## Locating the biaxial strain in the (001) plane at which HfTaNb2N4 (Pmm2) attains a given density

A series of PET-OMat-S calculations in UPET was undertaken to establish the biaxial strain in the (001) plane at which the density of HfTaNb2N4 (Pmm2) lies within 0.010 g/cm³ of 11.449 g/cm³. The available settings are limited to -1.5, -1, -0.5 and 0 %, and calculations at intermediate values are not possible.

The initial run was made at -0.5 % and produced 11.373 g/cm³. It is established that stretching a crystal usually lowers its density. Given that the value so far is too low, the next setting to examine is -1.5 %, and its result is 11.517 g/cm³.

A straight line through the last two runs reaches the target at about -1.03 %. The nearest available setting is -1 %, which gave 11.444 g/cm³. The search is therefore complete: -1 % gives 11.444 g/cm³, which meets the target.